SiGeO4 (Cmmm): setting the mean nearest-neighbour distance by adjusting the strain along [100] under uniaxial stress

To find the strain along [100] under uniaxial stress at which SiGeO4 (Cmmm) has a mean nearest-neighbour distance of 1.819 Å (within 0.001 Å), I did a series of rigid-ion Morse runs with LAMMPS. The calculations can only be run at -1.6, -0.8, 0, +0.8 and +1.6 %.

A first calculation at 0 % came out at 1.835 Å. So far the value had come out too high. As stretching a crystal usually moves its atoms apart, the sensible next step was −0.8 %, and that run gave 1.827 Å. A straight line through the last two runs reaches the target at about −1.60 %. The nearest available setting is −1.6 %, which gave 1.819 Å. That falls within the tolerance, so no further runs were needed.